### Searching among crystals of three elements for a chosen density

Among 13 crystals of three elements, the task is to identify a crystal whose density equals 4.9 g/cm³ within 0.3 g/cm³. Each candidate in turn is calculated with GAM in VASP 6.6.1. The known values of the mean atomic mass for the candidates are collected in the following table.

| candidate | structure | mean atomic mass (u) |
|---|---|---|
| Zr2CN | Pnnm | 52 |
| VMoN | Imma | 54 |
| AlFeO3 | R3c | 26 |
| NbAl3Ni2 | P4/mmm | 49 |
| Be3CuS4 | P-43m | 27 |
| MgSiN2 | I-42d | 20 |
| NiPt2Sn | P4/mmm | 142 |
| Al6C3N2 | R-3m | 21 |
| SrHF | P4/nmm | 36 |
| TiAl3Ni2 | P4/mmm | 41 |
| InPd6Sn | Fm-3m | 109 |
| Al8NiAg7 | Pm-3m | 64 |
| Zr6NiSn2 | P-62m | 94 |

The choice was guided by a trend seen in earlier results for crystals of three elements, namely that a higher mean atomic mass mostly comes with a higher density. The first calculation is made for SrHF and gives 3.5 g/cm³. Since the result lies below the target, the next candidate should have a higher mean atomic mass. This is Zr2CN, with 52 u, and its calculation gives 6.8 g/cm³. A straight line through the last two results puts the target at a mean atomic mass of about 43 u. Of the remaining candidates, TiAl3Ni2 comes nearest, with 41 u, and it gives 5.1 g/cm³. This value meets the target within the tolerance, so this crystal is the one being looked for.